## Screening crystals with the zinc-blende structure for a target minimum direct gap

We search 13 crystals with the zinc-blende structure for a minimum direct gap of 1.4 eV, within 0.2 eV. One candidate is calculated at a time, with PBE+D3(BJ) in VASP.

The table lists the volume per atom of each candidate from earlier calculations.

```
candidate  volume per atom (Å³)
AgI                      34.273
MgS                      22.222
BN                        5.869
BSb                      17.876
GaP                      20.180
CuCl                     19.018
GaN                      11.526
BeSe                     16.706
GeC                      11.957
CdTe                     34.684
MgTe                     32.935
ZnTe                     28.210
BeTe                     21.788
```

Among crystals with the zinc-blende structure, a larger volume per atom mostly goes with a smaller minimum direct gap. Earlier results show this, and the search uses it.

1. We start with BeSe. It gives 4.5 eV.
2. Above the target, so we move to a larger volume per atom. ZnTe has 28.210 Å³ and gives 1.3 eV.

This is the crystal the search looked for.